**Search among crystals that contain aluminium for a target effective electron mass**

Calculations with PBEsol in the unnamed plane-wave code were run on 11 crystals that contain aluminium, one at a time, to find one whose effective electron mass reached 0.140 mₑ within 0.010 mₑ.

Earlier calculations had given the band gap for every candidate. These values are listed below.

```
candidate,structure,band gap (eV)
AlInS3,R32,1.487
SrAlGaS4,P4/nbm,2.453
AlGa3P4,P-43m,1.478
Al2CuAuS4,I-4,1.211
Mg3Al2SnO8,Cm,2.872
Y3Al2GaIn2N8,Cm,1.261
LuYAl2O6,Pmma,4.466
AlGa4N5,R3m,2.005
CaAl4As4Se,R3m,1.114
Al2Ga2GeSb2Te,C2,0.618
Al5AsP3N,Imm2,1.177
```

For crystals that contain aluminium, earlier results showed band gap and effective electron mass rising together: where the band gap was larger, the effective electron mass was mostly larger as well. The candidates were chosen accordingly.

Run 1 was on Al5AsP3N. The effective electron mass came to 0.269 mₑ.

Since the value was too high, the next candidate needed a smaller band gap. Al2Ga2GeSb2Te, at 0.618 eV, was run and gave 0.147 mₑ.

Its result lay within the tolerance, so this was the crystal looked for. The search ended after two runs.